We sought the biaxial strain in the (001) plane at which the density of Al2AsP (P-4m2) reaches 2.92 g/cm³, within 0.01 g/cm³, using PBE calculations in Quantum ESPRESSO. Runs are available at -2.4, -1.2, 0, +1.2 and +2.4 % and at no other settings.

The first run, at −1.2 %, gives 3.03 g/cm³. The current value is too high. As stretching a crystal usually lowers its density, the appropriate next setting is +1.2 %, and this yields 2.96 g/cm³. A linear estimate based on the last two points places the target near +2.6 %. We therefore ran at +2.4 %, the closest setting available, and obtained 2.92 g/cm³. This lies within the tolerance, and the search ends here.

The table below lists all the calculations described above in the order in which they were carried out.

```
strain (%)  density (g/cm³)
−1.2                   3.03
1.2                    2.96
2.4                    2.92
```